This section searches 8 crystals that contain zinc for one with an effective electron mass of 0.5 mₑ within 0.1 mₑ. Each candidate's effective electron mass is calculated in turn with vdW-DF2, using SIESTA 5.4.2. The crystal structures were relaxed beforehand with PBE, a different method from the one used for the values here.

The candidates and their band gap, as obtained in earlier calculations, are tabulated below.

```
candidate      structure  band gap (eV)
Ba2ZnB6O12           R-3            4.9
Zn3CdO4             Amm2            0.4
Zn3P2O8             C2/c            3.4
Zn3As2O8            C2/c            2.2
Zn3Sb2O8            C2/c            1.5
MgZn3Si2Sn2N8         C2            1.7
MgZn3O4            P-43m            1.6
Mg3ZnSi2Sn2N8         C2            2.1
```

Among crystals that contain zinc, a larger band gap has mostly gone with a larger effective electron mass in earlier results. This trend is used to choose which candidate to try.

1. The first candidate is Mg3ZnSi2Sn2N8, whose effective electron mass comes out at 0.2 mₑ.
2. The result lies below the target. The next choice, Zn3P2O8, has a larger band gap of 3.4 eV and gives 0.4 mₑ.

This is the crystal that was sought, and the search ends here.